The question is at which share of N replaced by C the maximum gap near the Fermi level of Li2MnN2 (P-3m1) comes to 1.284 eV, within 0.050 eV. It was answered by calculations with HSE06 using VASP. Relaxation of the crystal structures had been carried out with r2SCAN before these calculations. No settings other than 0, 4.17, 6.25 and 12.5 % can be used in the calculations.

A first run was made at 12.5 % and gave 0.928 eV. With the first run placed at the end of the range and its value found to be too low, the settings on one side were excluded. The calculation at 4.17 % followed and gave 1.272 eV. With this, the target was reached to within the tolerance after two runs in total.